This search went through 10 single layers to find one with an ionisation energy of 5.95 eV, within 0.10 eV, with the ionisation energy obtained for each candidate in turn from HSE06@PBE calculations in GPAW. The geometries came from an earlier relaxation with r2SCAN+rVV10. We started from the band gap of the candidates, which earlier calculations had already provided, as given below.

```
candidate   band gap (eV)
Ge2Sb2Se5            0.89
W2Te3S               1.50
GeSnS3               2.69
WS2                  2.35
PbBr2                3.61
GeSnSb4Te8           0.84
GeBiSbTe4            1.21
GeSnBi4Te8           1.01
Hg2MoO4              3.53
SiC                  3.38
```

For single layers, earlier results had shown that the band gap and the ionisation energy mostly rose together, with a larger band gap giving a higher ionisation energy. We relied on this when choosing.

1. GeSnSb4Te8 was taken first, and its ionisation energy came out at 4.82 eV.
2. Because the last result was too low, WS2, with a larger band gap of 2.35 eV, was calculated next and gave 5.89 eV.

This was the crystal in question, found after two runs.